This search runs through 10 crystals of three elements to find a density of 5.01 g/cm³, allowing 0.20 g/cm³. Calculations with RPBE in Quantum ESPRESSO 7.5 are done for one crystal at a time. Known values of mean atomic mass for the candidates are listed below.

| candidate | structure | mean atomic mass (u) |
|---|---|---|
| CdPtPb | half-Heusler | 172 |
| GaAlN2 | P3m1 | 31 |
| Al4PN3 | P-43m | 23 |
| In2CdO4 | spinel | 58 |
| Fe2CoNi | P-6m2 | 57 |
| Al2RhRu | P4/mmm | 64 |
| TaNbP2 | Imm2 | 84 |
| B4PN3 | P-43m | 15 |
| YScN2 | P4/mmm | 40 |
| Ge3Sn4C | P-43m | 88 |

Among crystals of three elements, a higher mean atomic mass has mostly gone with a higher density in earlier results. The choice of candidates follows this.

Fe2CoNi is calculated first and gives a density of 8.17 g/cm³.

A value above the target calls for a lower mean atomic mass. The choice is B4PN3, whose mean atomic mass is 15 u, and its result is 3.24 g/cm³.

By a linear estimate from the last two results, the target corresponds to a mean atomic mass near 30 u. GaAlN2, with 31 u, is the closest remaining candidate and gives 4.55 g/cm³.

A straight line through the last two results puts the target at a mean atomic mass of about 37 u. Of the remaining candidates, YScN2 is nearest, with 40 u. It gives 4.99 g/cm³.

The target was 5.01 g/cm³. This crystal meets it within the tolerance, so the search stops here.